The aim is to identify the biaxial strain in the (0001) plane for which the volume per atom of Ga2PN (P3m1) equals 15.20 Å³ to within 0.05 Å³. This is addressed by calculations with VASP at the PBE+D4 level. Only the settings -4.5, -3, -1.5 and 0 % could be sampled in the runs.

At 0 %, a value of 15.54 Å³ is obtained. The last value was found to be too high. This points to the side of −1.5 %, because stretching a crystal usually gives it more volume, and a value of 15.19 Å³ was obtained with that setting. Since the deviation from 15.20 Å³ is within the tolerance, this setting was accepted and the search was terminated after two runs. By interpolating between the calculated points, a setting of about −1.46 % is estimated for a value of exactly 15.20 Å³.